We looked for the pressure at which the minimum direct gap of CdSe (zinc blende) comes to 1.135 eV, give or take 0.008 eV. All runs were done with r2SCAN in GPAW. Keep in mind that results exist only at 0, 1.5, 3 and 4.5 GPa.

At 0 GPa, the first result is 1.023 eV.

At the end of the range, the first run gave a value that is too low. That leaves settings on one side only. Next is 3 GPa, which gives 1.134 eV.

With 1.134 eV at 3 GPa, the target of 1.135 eV is met after two runs.